**Finding the share of In replaced by Sc that gives InCuO2 (R-3m) a chosen bulk modulus**

For InCuO2 (R-3m), the bulk modulus should reach 149.08 GPa, within 0.70 GPa. The task is to find the share of In replaced by Sc at which this happens. Each run is a PBEsol calculation in the unnamed code. We were limited to runs at 0, 33.3, 66.7 and 100 %.

The search begins at 0 %. Here the result is 134.69 GPa. The first result, taken at the outermost setting, was under the target. The search can only move one way from there, so 33.3 % followed, giving 137.34 GPa.

The last step was in the right direction. More of the same change is needed. The run at 66.7 % gives 142.19 GPa. The last change helped, but the target is still not met. The next setting, 100 %, goes further in the same direction. It gives 148.94 GPa. This is within the tolerance. The search is complete.